**The formation energy of crystals that contain calcium: selecting a candidate with a desired value**

To find a crystal with a formation energy of −3.17 eV/atom, within 0.10 eV/atom, among 11 crystals that contain calcium, the candidates are calculated successively with PBEsol in SIESTA. Previous calculations supply the following values of the volume per atom for the candidates.

| candidate | structure | volume per atom (Å³) |
|---|---|---|
| Ca3Hf3Si2C2 | P-4m2 | 19.0 |
| CaMg2Al2 | Cm | 24.0 |
| Ca2Ti2O5 | P4/mmm | 11.9 |
| Ca2HfO4 | I4/mmm | 14.0 |
| CaAu3 | I4/mmm | 19.2 |
| CaPb2Bi2 | P-3m1 | 35.3 |
| CaSiAs2 | I-42d | 23.7 |
| SrCaPd8Sn4 | I422 | 19.6 |
| CaC2 | P-1 | 15.4 |
| Ca4Li7Al | P2/m | 25.4 |
| CaPd2As2 | I4/mmm | 18.9 |

The choice is guided by a trend in earlier results for crystals that contain calcium: those with a larger volume per atom mostly show a higher formation energy.

1. CaSiAs2 is calculated first and gives −0.60 eV/atom.
2. To lower the result, the search moves to a smaller volume per atom, selecting Ca2Ti2O5 (11.9 Å³). The value obtained is −3.11 eV/atom.

This crystal is therefore the one sought, and the search ends.